Which of 12 crystals of the CsCl type has a density of 10.1 g/cm³, within 0.5 g/cm³? We calculate the density for one candidate at a time, with SevenNet-l3i5 in SevenNet.

For guidance we use the mean atomic mass, which is known for all candidates:

```
candidate	mean atomic mass (u)
WMo	139.90
CuIr	127.88
PdPt	150.75
ZnAu	131.18
NbCu	78.23
RbI	106.18
AlRu	64.03
CdPd	109.41
LiZn	36.16
TiPt	121.47
InPd	110.62
CsI	129.91
```

Earlier results for crystals of the CsCl type show that those with a higher mean atomic mass mostly have a higher density. We use this to guide the choice.

First comes ZnAu: 13.4 g/cm³. Too high. We pick a crystal with a lower mean atomic mass, RbI (106.18 u), and get 3.9 g/cm³. A straight line through the last two results puts the target at a mean atomic mass of about 122.50 u. Of the crystals left, TiPt (121.47 u) comes nearest, and it gives 12.5 g/cm³. From the last two results, a linear estimate gives a mean atomic mass of about 117.20 u. We take InPd, the nearest remaining crystal at 110.62 u, and get 10.1 g/cm³. This crystal meets the target within the tolerance, and the search ends after four runs.